We want to find, among 9 crystals that contain antimony, one whose Debye temperature is 184.49 K to within 10.00 K. Each candidate is calculated in turn with LDA in SIESTA 5.4.2. Below is the mean nearest-neighbour distance of every candidate as obtained in earlier calculations.

```
candidate,mean nearest-neighbour distance (Å)
Sn2SbBr (P-6m2),3.0862
Sn2SbI (P-6m2),3.1285
VGe2Sb (R3m),2.5663
Mn2FeSb (F-43m),2.5339
CsSbO3 (cubic perovskite),2.2383
InSb2BrO4 (P4/mmm),2.3244
Na2SbPN4 (I-4),1.8839
Al2SbAs (P-4m2),2.5230
Sn2SbCl (P-6m2),3.0613
```

The choice is guided by a pattern seen in earlier results for crystals that contain antimony: a larger mean nearest-neighbour distance mostly comes with a lower Debye temperature.

1. A first calculation for Mn2FeSb gives a Debye temperature of 434.56 K.
2. That is too high, so a crystal with a larger mean nearest-neighbour distance is next: Sn2SbI, whose mean nearest-neighbour distance is 3.1285 Å. It gives 176.21 K.

With this result the search is complete, as this crystal is the one we set out to find.